The question was which of 12 films with (10-10) faces has an ionisation energy of 6.38 eV, within 0.06 eV. The ionisation energy had to be calculated with WC in SIESTA for one candidate at a time.

For each candidate, the mean nearest-neighbour distance has been calculated previously and is given in the following table.

| candidate | crystal structure | film | mean nearest-neighbour distance (Å) |
|---|---|---|---|
| Zn3CdO4(10-10) | – | 11 Å, Cd at the surface | 1.9837 |
| Cd3Se2S(10-10) | – | 11 Å, S at the surface | 2.5424 |
| ZnS(10-10) | wurtzite | 13.1 Å | 2.2987 |
| HgS(10-10) | wurtzite | 7.2 Å | 2.4854 |
| Cd3TeSe2(10-10) | – | 11 Å, Te at the surface | 2.6536 |
| CdSe(10-10) | wurtzite | 3.7 Å | 2.5896 |
| MgZn3O4(10-10) | – | 11 Å, Mg at the surface | 1.9425 |
| CdS(10-10) | P6_3mc | 3.6 Å | 2.4622 |
| Na2LiF3(10-10) | P-3m1 | 8.2 Å | 2.0509 |
| ZnSnF6(10-10) | R-3 | 7.6 Å | 1.9560 |
| CdSn2Te3(10-10) | P-3m1 | 3.9 Å | 2.8642 |
| ZnO(10-10) | – | 11 Å, Zn at the surface | 1.9322 |

In earlier results for films with (10-10) faces, the mean nearest-neighbour distances and ionisation energies mostly move in opposite directions, a larger mean nearest-neighbour distance going with a lower ionisation energy. I used this when choosing among the candidates. Starting with HgS(10-10), I obtained an ionisation energy of 5.53 eV. That is too low, so I took a crystal with a smaller mean nearest-neighbour distance next: ZnS(10-10), with a mean nearest-neighbour distance of 2.2987 Å. It gave 5.99 eV. On a straight line through the two latest results, the target corresponds to a mean nearest-neighbour distance of about 2.1404 Å. Among the remaining crystals, Na2LiF3(10-10) is closest at 2.0509 Å. It gave 6.41 eV. That result identifies the crystal I was looking for, and no further candidates were examined.